**MgReBiSb (I4/mmm): pressure required for a target lattice parameter c**

At which pressure does the lattice parameter c of MgReBiSb (I4/mmm) come to 18.87 Å, within 0.02 Å? This is determined with PET-OMAD-S in UPET. Calculations are available only at 0, 1, 2 and 3 GPa.

The calculation at 0 GPa comes first and gives 19.25 Å. The result is too high. It is known that pressure usually shortens the lattice parameters, which points to 1 GPa. The run at 1 GPa gives 19.12 Å. A linear estimate from the last two runs puts the target at about 2.9 GPa. The nearest setting available is 3 GPa, which gives 18.86 Å. This is within tolerance of the target, and the search ends.

The following table collects all runs from the preceding description, in the order in which they were made.

```
pressure (GPa)  c (Å)
0               19.25
1               19.12
3               18.86
```